## Searching crystals that contain titanium for a target maximum zone-centre phonon frequency without LO shift

In this example we had 13 crystals that contain titanium and wanted to find one with a maximum zone-centre phonon frequency without LO shift of 825.0 cm⁻¹, within 20.0 cm⁻¹. We calculated the maximum zone-centre phonon frequency without LO shift with revPBE in SIESTA 5.4.2, one candidate at a time.

The mean atomic mass of each candidate was known beforehand and is listed below.

| candidate | structure | mean atomic mass (u) |
|---|---|---|
| TiW | Cmmm | 115.9 |
| TiTaC2 | P4/mmm | 63.2 |
| TiRu | CsCl type | 74.5 |
| TiN | rock salt | 30.9 |
| TiAlCoPt | Pmmm | 82.2 |
| BaTiO3 | Amm2 | 46.6 |
| TiWO4 | Cmmm | 49.3 |
| TiSi | rock salt | 38.0 |
| TiAlCoIr | Pmmm | 81.5 |
| Ti3AlC | Pm-3m | 36.5 |
| TiAlCoNi | Pmmm | 48.1 |
| TiSiO4 | Cmmm | 23.3 |
| TiFe | CsCl type | 51.9 |

Among crystals that contain titanium, a higher mean atomic mass had mostly gone together with a lower maximum zone-centre phonon frequency without LO shift in earlier results. This pattern helped us decide which candidate to try. As the first candidate we took TiN. The result was 490.9 cm⁻¹. This was too low, so next we chose a crystal with a lower mean atomic mass: TiSiO4, whose mean atomic mass is 23.3 u. It gave 820.9 cm⁻¹. Its result fell within the tolerance of the target, and we ended the search after two runs.